Candidates for a target substitution energy among gallium-doped crystals

Objective: identify which of 13 gallium-doped crystals has a substitution energy of 0.699 eV, within 0.080 eV. The substitution energy is calculated with SevenNet-0 in SevenNet 0.13.0, one candidate at a time. Candidate distances to the site's neighbours from earlier calculations are tabulated below.

| candidate | crystal structure | defect | mean distance to neighbours (Å) |
|---|---|---|---|
| Ba2SnO4 | Pbam | Ga-doped, cell of 28 atoms | 2.371 |
| Si5GeC4 | Cm | Ga-doped, cell of 30 atoms | 2.004 |
| SiGe | zinc blende | Ga-doped, cell of 32 atoms | 2.438 |
| Mg3MoN4 | Pmn2_1 | Ga-doped, cell of 32 atoms | 2.005 |
| Sc3Al2N5 | R-3m | Ga-doped, cell of 40 atoms | 2.158 |
| Cr2AlB2 | Cmmm | Ga-doped, +1% biaxial strain in the (100) plane, cell of 25 atoms | 2.294 |
| AlPd | P2_13 | Ga-doped, cell of 32 atoms | 2.649 |
| TiTaAl6 | P4/mmm | Ga-doped, cell of 32 atoms | 2.850 |
| Ca2Mg3Si | R-3m | Ga-doped, cell of 24 atoms | 2.993 |
| Si3GeO8 | Pmmm | Ga-doped, cell of 48 atoms | 1.946 |
| Co2NiSi6 | P-3m1 | Ga-doped, cell of 36 atoms | 2.375 |
| Al2Ru | P4/mmm | Ga-doped, cell of 24 atoms | 2.810 |
| CaMnSi | P4/nmm | Ga-doped, cell of 24 atoms | 2.518 |

Among gallium-doped crystals, distance to the site's neighbours and substitution energy mostly move in opposite directions in earlier results: a larger distance to the site's neighbours goes with a lower substitution energy. The search uses this.

The search starts with Ga-doped TiTaAl6, which gives 0.176 eV. To raise the value, a crystal with a smaller distance to the site's neighbours is taken: Ga-doped AlPd, at 2.649 Å. Its result is 0.516 eV. By a linear estimate from the last two results, the target lies at a distance to the site's neighbours near 2.541 Å. Ga-doped CaMnSi, at 2.518 Å, is the closest remaining candidate and gives 0.735 eV. This is the crystal sought, and the search ends.